Ba2ZrHfO6 (P4/mmm): setting the minimum direct gap by biaxial strain in the (110) plane

At which biaxial strain in the (110) plane does the minimum direct gap of Ba2ZrHfO6 (P4/mmm) reach 3.32 eV, within 0.01 eV? We answer this with PBEsol calculations in Quantum ESPRESSO. Only the settings -2.4, -1.6, -0.8 and 0 % are available for runs.

We start at 0 % and obtain 3.48 eV.
-1.6 % is tried next and gives 3.39 eV. It was the only direction left, because the first run used an extreme setting and its value was too high.
From a linear estimate the target lies at about -2.84 %. Running at the nearest setting, -2.4 %, yields 3.32 eV.
This is within the tolerance, so the search ends.